Search among 10 crystals that contain potassium for a band gap of 1.41 eV, within 0.10 eV. Method: PBE+D3(BJ) in GPAW, one candidate per run. The calculations use structures relaxed earlier with PBE. The mean atomic mass of each candidate is already known:

```
candidate         mean atomic mass (u)
K2CdSiSe4 (I-4)                     67
KAu4GeSn (Ima2)                    145
KInCuS3 (Imm2)                      52
KHgSb (P-6m2)                      120
K2Hg3Ge2Te8 (C2)                   123
KLaCl4 (R-3m)                       53
K2ZnSiSe4 (I-4)                     61
K2SnCl6 (Fm-3m)                     46
K3ZnHg2Sb3 (R32)                   105
K2HgSiSe4 (I-4)                     78
```

Guide for the choice: in earlier results on crystals that contain potassium, those with a higher mean atomic mass mostly had a smaller band gap.

First candidate: KAu4GeSn. Its band gap is 0.00 eV. Below target. K3ZnHg2Sb3, whose mean atomic mass is lower at 105 u, gives 0.00 eV. That is too low. Next comes a crystal with a lower mean atomic mass: K2CdSiSe4, at 67 u. It gives 1.90 eV. By a linear estimate from the last two results, the target lies at about 77 u in mean atomic mass. Next is K2HgSiSe4 (78 u): 1.42 eV. This crystal is the one sought. Search complete.